The aim was a strain normal to the plane of 1.202 % for YVO4 (I4_1/amd), with a tolerance of 0.100 %, reached by varying the biaxial strain in the (100) plane. All runs were done in UPET at the PET-OMat-S level. Runs were available for -2, -1, +1 and +2 %, and only for these.

The search began at +1 %, which gave -0.595 %. The value so far was too low. Because a crystal that is stretched in a plane usually gets thinner across it, the next run used -1 %, which gave 0.599 %.

A straight line through the last two runs reached the target at about -2.0 %. The nearest available setting was -2 %, which gave 1.171 %. Since this met the target within the tolerance, the search was complete after three runs.

The table below lists each run described above, in chronological order.

\begin{tabular}{lr}
\hline
strain (\%) & normal strain (\%) \\
\hline
1 & -0.595 \\
-1 & 0.599 \\
-2 & 1.171 \\
\hline
\end{tabular}